This section seeks the share of Si replaced by Ge for which CoSi (P2_13) attains a volume per atom of 11.3 Å³, allowing a deviation of 0.1 Å³. The volume per atom is calculated with r2SCAN using the unnamed plane-wave code. Runs were possible at 0, 25, 50, 75 and 100 % only, and the discussion below is confined to these settings.

The search begins at 0 %, where the result is 10.5 Å³.

The value obtained at the extreme setting used first is too low. This leaves only the settings on one side to be examined, beginning with 50 %, for which the calculation gives 11.3 Å³.

The result agrees with the target of 11.3 Å³ to within the tolerance, so no further runs are required.